For WMoN2 (P-3m1), we seek the strain along [0001] under uniaxial stress at which the density equals 12.637 g/cm³ within 0.005 g/cm³, using PET-OMat-S calculations in UPET. For reference, the available settings are -1, -0.5, 0, +0.5 and +1 %, and no others.

Starting at 0 %, the calculation gives 12.622 g/cm³. It is known that stretching a crystal usually lowers its density. With the current value too low, the next setting to try is -1 %, which yields 12.674 g/cm³. A linear estimate based on the two most recent runs points to about -0.29 %. Running at the nearest setting, -0.5 %, gives 12.646 g/cm³. The search ends without a match. The target of 12.637 g/cm³ lies between the results for -0.5 % and 0 %, two neighbouring settings, but neither is within the tolerance. The closest is -0.5 %, with 12.646 g/cm³. A straight line between the two results reaches the target at about -0.31 %.